**Exercise: matching a minimum direct gap within a set of crystals of three elements**

Suppose a minimum direct gap of 1.4 eV is required, within 0.2 eV. Which of 12 crystals of three elements provides it? We calculate candidates one at a time, using VASP 6.6.1 with HSE06. Before these calculations, all structures were relaxed with a different method, r2SCAN. The table gives the known mean atomic mass of the candidates.

| candidate | mean atomic mass (u) |
|---|---|
| AlGa3Sb4 (P-43m) | 90.4 |
| Al4GeO8 (C2/m) | 23.7 |
| HfTiO4 (Pc) | 48.4 |
| NaCdSb (P4/nmm) | 85.7 |
| K2PtCl4 (P4/mmm) | 59.3 |
| Ba5Se4S (Immm) | 103.5 |
| ZnCd4Te5 (R3m) | 115.3 |
| GaInP2 (P3m1) | 61.6 |
| SiGe2Sn (Cm) | 73.0 |
| MgGeP2 (Pna2_1) | 39.7 |
| AlIn7As8 (Pmm2) | 89.4 |
| ZrRuN2 (C2/m) | 55.1 |

For crystals of three elements, a higher mean atomic mass mostly goes with a smaller minimum direct gap, as earlier results show. We use this to choose.

1. A first calculation on Ba5Se4S returns 3.0 eV.
2. To bring the value down, ZnCd4Te5 is calculated (mean atomic mass 115.3 u, higher): 1.5 eV.

So ZnCd4Te5 is the answer, with 1.5 eV, found after two runs.